It was to be found at which biaxial strain in the (001) plane the minimum optical phonon frequency of CeO2 (fluorite) comes to 245 cm⁻¹, within 2 cm⁻¹. For this, calculations were run with r2SCAN in VASP. No runs can be made at settings other than -2, -1, 0, +1 and +2 %.

The first run, at -1 %, gave 282 cm⁻¹. Too high a value was obtained, and one run does not show which way to go. A second run at -2 % gave 292 cm⁻¹. A straight line through the last two results gives about +2.7 % for the target. The nearest available setting is +2 %, which gave 246 cm⁻¹. This agrees with the target of 245 cm⁻¹ within the tolerance. In total, three runs were made.